# AlGa3O6 (Cm): finding the biaxial strain in the (010) plane that gives the wanted minimum direct gap

To find the biaxial strain in the (010) plane at which the minimum direct gap of AlGa3O6 (Cm) comes to 2.778 eV (within 0.006 eV), I ran revPBE calculations in GPAW. Structures came from an earlier relaxation with PBEsol. The available runs are at -1.5, -1, -0.5 and 0 %, and computing at any other setting was not possible.

At -1.5 %, the first calculation comes out at 2.848 eV. With the first run at the end of the range already too high, the search could only move one way. Running -0.5 % gave 2.775 eV. That is within tolerance of the target, so the search stops here.